Looking through crystals that contain magnesium for the right volume per atom

I went looking among 11 crystals that contain magnesium for one with a volume per atom of 11.268 Å³ (tolerance 0.600 Å³), running VASP with PBEsol on one candidate after another. Here are the candidates with their mean atomic mass, which I had beforehand:

<table>
<tr><th>candidate</th><th>structure</th><th>mean atomic mass (u)</th></tr>
<tr><td>CaMgTe2Se8</td><td>I-4</td><td>79.3</td></tr>
<tr><td>Mg2Ge2Te3Se2S</td><td>Cm</td><td>76.7</td></tr>
<tr><td>MgMnBi</td><td>half-Heusler</td><td>96.1</td></tr>
<tr><td>MgSn4O5</td><td>P6_3mc</td><td>57.9</td></tr>
<tr><td>Mg4Se3O</td><td>R3m</td><td>43.8</td></tr>
<tr><td>Mg2Ni3B</td><td>R-3m</td><td>39.2</td></tr>
<tr><td>MgGeSe3</td><td>R-3</td><td>66.8</td></tr>
<tr><td>Mg2Sn3O5</td><td>R3m</td><td>48.5</td></tr>
<tr><td>Mg4Ga2O7</td><td>P6_3/mmc</td><td>26.8</td></tr>
<tr><td>SrMg4Si3</td><td>P4/mmm</td><td>33.6</td></tr>
<tr><td>MgZn7Te8</td><td>Pm</td><td>93.9</td></tr>
</table>

For crystals that contain magnesium, previous results suggest that a higher mean atomic mass tends to mean a larger volume per atom, and I picked candidates accordingly.

For Mg2Sn3O5, my first calculation, I got 15.330 Å³. Too high. Next I took Mg4Ga2O7, whose mean atomic mass is lower (26.8 u), and got 11.243 Å³. So this is the crystal I was looking for, and I stopped after two runs.